The goal is a Poisson's ratio of 0.271 for GaSb (zinc blende), within 0.001. We look for the share of Ga replaced by Al that gives it. The runs use PBEsol in GPAW. Nothing between the listed points is computed. The available settings are 0, 25, 50, 75 and 100 %.

First try: 50 %. That gives 0.264. That is too low. One run does not tell us which way to go, so we try 0 %. It gives 0.259. That step went the wrong way. So we go to the other side, to 75 %. It gives 0.268. From a straight line through the last two runs, the target sits at roughly 100 %. Running at 100 %, the closest option, gives 0.273. The target 0.271 lies between the results for 75 % and 100 %. These two are neighbours among the settings. Neither result is within the tolerance. The closest is 100 %, with 0.273. A straight line between the two results reaches the target at about 90 %.